A search among crystals of space group R3m that contain carbon for a chosen elastic constant C12

My question here is which of 15 crystals of space group R3m that contain carbon reaches an elastic constant C12 of 81.17 GPa, with a tolerance of 6.00 GPa. I answered it by calculating candidates one after another with PET-MAD-S 1.6 in UPET 0.3.1.

The table below gives the formation energy for each candidate, as obtained in earlier calculations.

```
candidate   formation energy (eV/atom)
TiMoCN                         -0.8891
Si8GeSnC10                     -0.0942
Zr2Hf2C3N                      -1.3584
TiWGeC                         -0.4321
HfVCN                          -1.2167
SiSn3C                          0.5902
Ti3V2CN4                       -1.5348
Hf2Mo2C3                       -0.4881
WSiC2                           0.2128
HfSiC2                         -0.1352
Ti2V2WC5                       -0.6407
NbMoCN                         -0.5702
HfMoCN                         -0.8976
ZrMoCN                         -0.8529
AlInTeC                         0.1097
```

Among crystals of space group R3m that contain carbon, a higher formation energy has mostly gone together with a lower elastic constant C12 in earlier results, and I let this guide my choice.

For AlInTeC, the first candidate, I obtain 41.48 GPa. Too low. The next choice is therefore TiWGeC, with a lower formation energy of -0.4321 eV/atom. Its result is 111.64 GPa. On a linear estimate, the target corresponds to a formation energy of about -0.1968 eV/atom. Among the candidates not yet tried, HfSiC2 is closest with -0.1352 eV/atom. Its result is 84.08 GPa. The search is over: this is the crystal that meets the target of 81.17 GPa.